**Selection among crystals of space group R-3m by volume per atom**

Here the aim was a volume per atom of 17.4 Å³, within 0.5 Å³, among 8 crystals of space group R-3m. Each candidate was calculated in turn at the PBE level in VASP 6.6.1. For every candidate, the mean atomic mass is available beforehand, as listed below.

| candidate | mean atomic mass (u) |
|---|---|
| LuY3O2 | 78.9 |
| Si4Sn | 46.2 |
| Al4C3 | 20.6 |
| ZnPtP2Te3 | 100.7 |
| HfWSi3 | 89.3 |
| W3Sn2P | 136.7 |
| ZnCd3Te2 | 109.6 |
| Be2Si3 | 20.5 |

Guided by earlier results for crystals of space group R-3m, candidates were chosen on the basis that a higher mean atomic mass mostly goes with a larger volume per atom among them.

With ZnPtP2Te3 as the first candidate, the volume per atom is 24.8 Å³.

With the value above the target, we turned to LuY3O2, whose mean atomic mass is lower at 78.9 u, giving 23.3 Å³.

Next, Si4Sn was chosen for its lower mean atomic mass of 46.2 u, since the previous value was too high. It yields 20.3 Å³.

Being too high, the value calls for a lower mean atomic mass. For Al4C3, with 20.6 u, the result is 11.7 Å³.

With the results in hand and the search rule applied, the wanted crystal is expected to have a mean atomic mass between 20.6 u and 46.2 u. Among the candidates not yet tried, none lies in that range, and the search therefore ends here. The closest value was found for Si4Sn, namely 20.3 Å³.